Target: lattice parameter a of CaS (rock salt) equal to 5.27 Å within 0.03 Å, varying share of Ca replaced by Mg. Method PBEsol, code VASP 6.6.1. Only 0, 25, 50, 75 and 100 % can be run, and nothing in between.

First run, at 25 %: 5.54 Å. Too high. With a single point the direction is unknown, so a second run at 0 %: 5.64 Å. The last two runs, joined by a straight line, reach the target at roughly 93 %. At 100 %, the nearest possible setting, the result is 5.18 Å. A straight line through the last two runs hits the target at about 80 %. The nearest available setting is 75 %, which gives 5.32 Å. Between 75 % and 100 % there is no other available setting, and the target, 5.27 Å, lies between their results without either one being within the tolerance. 75 % comes closest with 5.32 Å. Interpolating linearly gives roughly 84 % for the target.